La2YScO6 (Amm2): search over pressure for a target mean nearest-neighbour distance

Question for this entry: at which pressure does the mean nearest-neighbour distance of La2YScO6 (Amm2) come to 2.180 Å (within 0.002 Å)? I answer it with PBEsol runs in Quantum ESPRESSO. I can only run the calculations at 0, 5, 10 and 15 GPa.

Run 1 at 0 GPa: 2.194 Å.

The current value is too high, and pressure usually brings the atoms closer together. That points me to 5 GPa, which came out at 2.179 Å.

That matches 2.180 Å within tolerance. Done.

Exactly 2.180 Å would come at about 4.67 GPa, interpolating between runs.